## Locating a target effective electron mass within crystals that contain zirconium

Among 11 crystals that contain zirconium, a crystal with an effective electron mass of 0.81 mₑ (tolerance 0.05 mₑ) is sought. Each candidate is calculated separately with PBE in CP2K.

The band gap of each candidate, known from earlier calculations, is listed below.

```
candidate,band gap (eV)
BaCaZrHfO6 (Pmmm),3.40
Zr2HfTi2O10 (R-3m),1.73
ZrO2 (P4_2/nmc),4.05
Zr3HfO8 (Amm2),4.15
Zr2Pb3S7 (I4/mmm),0.41
ZrSnPb2O6 (I4/m),2.20
KLaZr2O6 (I-42m),3.51
Zr3Ge3N8 (R3),1.15
ZrGe2SnO8 (Cmmm),1.25
Ba2SrZrSn2O9 (P3m1),2.33
BaSrZrPbO6 (F-43m),1.98
```

Earlier results for crystals that contain zirconium show that those with a larger band gap mostly have a larger effective electron mass. This guides the choice of candidates. Candidate 1: BaSrZrPbO6. Calculated effective electron mass: 0.35 mₑ. To raise the result, BaCaZrHfO6 is chosen, whose band gap is larger (3.40 eV). Its value is 0.51 mₑ. Since the value falls short of the target, the search moves to a larger band gap. ZrO2, at 4.05 eV, gives 0.81 mₑ. This is the crystal that was looked for. No further candidates are examined.